At which share of Ti replaced by Sn does the mean nearest-neighbour distance of MgTi2O5 (Cmcm) come to 1.875 Å, within 0.006 Å? Calculations with LDA in VASP answer this. Only the settings 0, 25, 50, 75 and 100 % are available for this search.

A first run at 100 % returns 2.004 Å. The first result, from a setting at the end of the range, lies above the target. The remaining settings all lie on one side, and the search picks 50 % from them. This run returns 1.930 Å.

The direction is right, the step too small. The next run, at 25 %, gives 1.902 Å. A straight line through the last two runs reaches the target at about 1 %. The nearest available setting is 0 %, and it gives 1.875 Å. This meets the target of 1.875 Å within the tolerance, so no further run follows.